Which of these 9 crystals that contain oxygen has a band gap of 2.2 eV, within 0.1 eV? I calculated the band gap one candidate at a time with PBE in VASP.

The table lists the formation energy of each candidate, known from previous calculations.

| candidate | formation energy (eV/atom) |
|---|---|
| Ti2MnZnO6 (R3) | −2.4149 |
| BaYAu2O5 (P4/mmm) | −1.4625 |
| ZrTiO4 (P4/mmm) | −3.0387 |
| BaZr2PbO6 (P4/mmm) | −2.8776 |
| RbAlO2 (Pna2_1) | −2.5444 |
| HfTi3O8 (I-42m) | −3.0885 |
| HfWSn2O8 (Pmmm) | −2.1099 |
| MnBiO3 (R3) | −1.4223 |
| La3Si2N3O4 (Immm) | −2.1947 |

Earlier results for crystals that contain oxygen show that those with a higher formation energy mostly have a smaller band gap. That guides which candidate to try.

Candidate 1 is RbAlO2, with a band gap of 3.7 eV. Too high. Going to a higher formation energy, I picked HfWSn2O8 (−2.1099 eV/atom), which gives 0.0 eV. A straight line through the last two results puts the target at a formation energy of about −2.3683 eV/atom. Among the remaining candidates, Ti2MnZnO6 comes nearest, at −2.4149 eV/atom. It gives 1.2 eV. Nothing found after three runs. The goal was 2.2 eV, and the results point to a formation energy somewhere between −2.5444 eV/atom and −2.4149 eV/atom. No candidate left to try sits in that range. The nearest value came from Ti2MnZnO6, with 1.2 eV.